# Search among crystals that contain tantalum for a target elastic constant C44

Goal: among 10 crystals that contain tantalum, a crystal with an elastic constant C44 of 102 GPa (within 3 GPa). Each candidate was run singly with SevenNet-0 in SevenNet. The volume per atom of each candidate was already known from earlier calculations:

| candidate | volume per atom (Å³) |
|---|---|
| HfTaC2 (P-3m1) | 12.309 |
| TaCdO3 (cubic perovskite) | 12.980 |
| Ba2TaAlO6 (P4/mmm) | 13.228 |
| TaCo2Ru (P4/mmm) | 13.060 |
| TaAg4 (I4/m) | 17.886 |
| Ta4NbC5 (R-3m) | 11.303 |
| Ti2Ta2NbRu5 (P4/mmm) | 15.550 |
| TaPd (P4/nmm) | 16.762 |
| Cs2YTa2O8 (P4/mmm) | 17.887 |
| Ta2W3C5 (P-6m2) | 11.061 |

Earlier results for crystals that contain tantalum showed that those with a larger volume per atom mostly had a lower elastic constant C44. This guided the choice of candidates.

Run 1 was on TaCdO3. The elastic constant C44 came to 27 GPa. Too low, so a crystal with a smaller volume per atom was taken next: Ta2W3C5 (volume per atom 11.061 Å³). It gave 103 GPa. That matched the target of 102 GPa within the tolerance, and the search among crystals stopped here.